I search 14 crystals that contain tin for a volume per atom of 29.630 Å³ ± 0.600 Å³, calculating one candidate after another with optB88-vdW in CP2K 2026.2.

The mean atomic mass is already known for each candidate, as listed below.

| candidate | mean atomic mass (u) |
|---|---|
| NbSnS4 (P2/m) | 56.6 |
| TaSnS4 (P2/m) | 71.3 |
| TiSn2Se6 (C2/m) | 84.3 |
| GeSnSb4Te4Se4 (Cm) | 107.5 |
| ZrSn3S8 (C2/m) | 58.7 |
| Si2Ge9Sn (Cm) | 69.0 |
| SnC (wurtzite) | 65.4 |
| SnO2 (rutile) | 50.2 |
| Si4Ge4SnC (Cm) | 53.4 |
| PtSnTe4 (P-3m1) | 137.4 |
| CdSnS2 (P-6m2) | 73.8 |
| Hf2MoSnS8 (P3m1) | 69.0 |
| Ga3Pt2Sn (R3m) | 119.7 |
| Zr2MoSnS8 (P3m1) | 54.5 |

Within crystals that contain tin, earlier results link a higher mean atomic mass to a larger volume per atom in most cases. I let this steer the search.

My first run is for Ga3Pt2Sn. The volume per atom is 20.059 Å³.

Below the target, so the next candidate should have a higher mean atomic mass. PtSnTe4, at 137.4 u, gives 29.587 Å³.

This crystal fits the requirement. Search complete.